## Finding the strain along [1-100] under uniaxial stress that gives W4Te3Se5 (P3m1) the wanted band gap

At which strain along [1-100] under uniaxial stress does the band gap of W4Te3Se5 (P3m1) reach 0.236 eV, within 0.005 eV? We answer this with PBE+D3(BJ) calculations in GPAW. Only -2.25, -1.5, -0.75 and 0 % are available as settings for the runs.

We begin with 0 %, which gives 0.174 eV.
We begin at the edge of the range and get a value that is too low. This leaves one direction open, so we continue with -0.75 % and obtain 0.238 eV.
This meets the target of 0.236 eV within the tolerance, which ends the search after two runs.